Using PBEsol in VASP, we calculate the mean nearest-neighbour distance of 12 crystals that contain phosphorus one after another until one reaches 2.206 Å within 0.020 Å. We list the known mean atomic mass of all candidates below.

\begin{tabular}{lrr}
\hline
candidate & structure & mean atomic mass (u) \\
\hline
Fe4P & Pm-3m & 50.87 \\
SrCo2P2 & I4/mmm & 53.49 \\
YMg2PC & P4mm & 36.10 \\
Al5As4P & I-4m2 & 46.56 \\
Ga5InAs4P2 & R3 & 68.76 \\
MnCrAsP & P3m1 & 53.21 \\
In2AsP & Pm & 83.88 \\
Ga8As4P3N & R3m & 60.28 \\
BaLi2MgP2O8 & P-3 & 26.10 \\
AlGa2InPN3 & Pm & 44.28 \\
MgZn2AsP & P3m1 & 52.19 \\
ZnP4 & P4\_12\_12 & 37.86 \\
\hline
\end{tabular}

We rely on earlier results for crystals that contain phosphorus, in which a higher mean atomic mass mostly accompanies a larger mean nearest-neighbour distance, to select among the candidates.

A first calculation for AlGa2InPN3 gives 2.034 Å. To bring the value up, we select SrCo2P2, whose mean atomic mass of 53.49 u is higher, and obtain 2.379 Å. The straight line through the last two results meets the target at a mean atomic mass of about 48.87 u, so Fe4P, with 50.87 u, comes next. It gives 2.211 Å. This crystal is the one sought, and the search ends.